At what thickness of a film with (100) faces does the surface energy of InBi (P4/nmm) reach 0.467 J/m², within 0.005 J/m²? Calculations with PBEsol in Quantum ESPRESSO are used to answer this. Only the settings 4.9, 7.3, 9.7 and 12.2 Å may be used for the runs.

The search begins at 9.7 Å, which gives 0.498 J/m². The result lies above the target. To learn which way to go, a second calculation is made at 12.2 Å, giving 0.503 J/m².

The last step went the wrong way, so the next run is at 7.3 Å, on the other side. It gives 0.468 J/m². The result meets the target within the tolerance, and the search stops here, after three runs.

Table of runs, in order of execution:

| thickness (Å) | surface energy (J/m²) |
|---|---|
| 9.7 | 0.498 |
| 12.2 | 0.503 |
| 7.3 | 0.468 |